# Which of the crystals that contain molybdenum has the wanted formation energy

Using PBE+D3(BJ) in GPAW, we calculate the formation energy of 14 crystals that contain molybdenum one by one until a value of -1.04 eV/atom, within 0.02 eV/atom, is found.

The following table gives the mean nearest-neighbour distance for each candidate. All values come from earlier calculations.

```
candidate   structure  mean nearest-neighbour distance (Å)
Mo2TeSe3           Cm                               2.5564
WMo3Te4Se4       P3m1                               2.6087
WMo2S6             Cm                               2.4000
TaV2MoS8        P-6m2                               2.3934
Mo4Te4Se3S       P3m1                               2.5871
WMoS4            P2/m                               2.4179
NbMoS4          P-6m2                               2.4317
W3MoSe7S         P3m1                               2.5114
VMo3Se4S4        P3m1                               2.4296
TaMo3S8         P-6m2                               2.4167
MoSnTeS3         P3m1                               2.6090
WMo3S8           Pmm2                               2.4005
Mo2Se3S          C2/m                               2.4627
ReMoS4          P-6m2                               2.3981
```

Earlier results for crystals that contain molybdenum show that those with a larger mean nearest-neighbour distance mostly have a higher formation energy. We use this to guide the choice among the candidates.

1. Our first calculation is for WMo3Te4Se4, and the result is -0.42 eV/atom.
2. The result lies above the target, and we therefore turn to a crystal with a smaller mean nearest-neighbour distance: TaV2MoS8, whose mean nearest-neighbour distance is 2.3934 Å. It gives -1.03 eV/atom.

With this value inside the tolerance, the search is complete after two runs, and this crystal is the one sought.